Target: band gap of MgO (rock salt) equal to 5.93 eV, tolerance 0.02 eV. Variable: biaxial strain in the plane normal to [001]. Method: r2SCAN. Program: the unnamed code. Runs are available only at the following settings: -3, -2.5, -2, -1.5, -1, -0.5 and 0 %.

At 0 %, the calculated value is 5.68 eV. Run 1 was made at an extreme setting, and its result was too low. The search therefore continues on one side only, with −1 %. Result: 5.80 eV.

A straight line through the last two runs reaches the target at about −2.08 %. The nearest available setting is −2 %, which gives 5.92 eV. The result agrees with the target of 5.93 eV within the tolerance. The search is complete after three runs.

The table records each run in the sequence in which it was performed.

```
strain (%)  band gap (eV)
0                    5.68
−1                   5.80
−2                   5.92
```